This section searches 13 crystals of space group P-3m1 for one with a mean nearest-neighbour distance of 2.6377 Å. A deviation of 0.0300 Å is allowed. Each candidate is calculated separately with r2SCAN+rVV10 in VASP.

The following table gives the mean atomic mass of each candidate, which is already known.

| candidate | mean atomic mass (u) |
|---|---|
| BeSe | 44.0 |
| Sc4GeTe6S | 87.5 |
| MgPb2SeS2 | 97.0 |
| MgCd2O3 | 49.5 |
| ZnCdSe2 | 83.9 |
| GeSb4Te4 | 118.9 |
| Ge2Bi2Te5 | 133.5 |
| Sb2S3 | 67.9 |
| TiSnSe4 | 80.4 |
| Cd3Te2Se | 111.9 |
| TiSnTe4 | 112.8 |
| TiMo2Se4S2 | 68.9 |
| BSbN2 | 40.1 |

We use a trend to guide the search. For crystals of space group P-3m1, earlier results link a higher mean atomic mass to a larger mean nearest-neighbour distance in most cases.

The search begins with Sc4GeTe6S. Its mean nearest-neighbour distance is 2.8513 Å. This result is too high. So the next candidate should have a lower mean atomic mass. I chose TiMo2Se4S2, with a mean atomic mass of 68.9 u. It gives 2.5035 Å. A linear estimate from the last two results gives a mean atomic mass of about 76.1 u. The closest remaining candidate is TiSnSe4, at 80.4 u. Its result is 2.6338 Å. This crystal meets the target. No further candidates need to be checked.